The question here is which biaxial strain in the (110) plane gives BaCaTi2O6 (Fm-3m) a volume per atom of 12.156 Å³, within 0.030 Å³. It is answered by a series of PBEsol calculations in SIESTA. Calculations are available only at the settings 0, +1, +2 and +3 %.

Starting at 0 %, the calculation produces 11.985 Å³.
It is established that stretching a crystal usually gives it more volume. Since the value so far is too low, the search moved to +1 %, where the calculation gave 12.152 Å³.
That result is within the tolerance, and the search is complete after two runs.